## Finding the biaxial strain in its plane at which WMoS4 (single layer) reaches a target minimum direct gap

Calculations with LDA in GPAW are used to find the biaxial strain in its plane at which the minimum direct gap of WMoS4 (single layer) equals 1.79 eV to within 0.01 eV. Within this work, runs are possible at 0, +0.75, +1.5 and +2.25 % and at no other settings.

First, 0 % is tried, giving 1.85 eV.

A value that is too high at an end of the range leaves just one direction to go. So the search moves to +1.5 %. This run gives 1.71 eV.

Drawing a straight line through the last two results puts the target at about +0.64 %, so the next run is at +0.75 %, the nearest setting available. It gives 1.79 eV.

The tolerance is satisfied at this point, which concludes the search.